Locating a target density for NiPtSiGe (Pm) by scanning the biaxial strain in the (001) plane

This work finds, by PBE calculations with GPAW, the biaxial strain in the (001) plane for which the density of NiPtSiGe (Pm) equals 9.93 g/cm³ to within 0.02 g/cm³. We considered exclusively the values -1.5, 0, +1.5 and +3 %.

At 0 %, the initial calculation yields 10.09 g/cm³. The value so far is too high. Since stretching a crystal usually lowers its density, the next run uses +3 % and gives 9.81 g/cm³. Following a straight line through the latest pair of runs points to roughly +1.7 %. The calculation at +1.5 % returns 9.94 g/cm³. The result agrees with the target of 9.93 g/cm³ within the tolerance, and the search is complete.